I looked for the strain along [010] under uniaxial stress at which the mean nearest-neighbour distance of ZrO2 (Pca2_1) hits 2.1163 Å (tolerance 0.0020 Å), using rigid-ion Morse in LAMMPS. Runs are only available at -3, -1.5, 0, +1.5 and +3 %.

First run at 0 %, result 2.1070 Å. Stretching a crystal usually moves its atoms apart. With the current value too low, that points to +1.5 %, and the run there gives 2.1169 Å. That is close enough, so the search stops after two runs.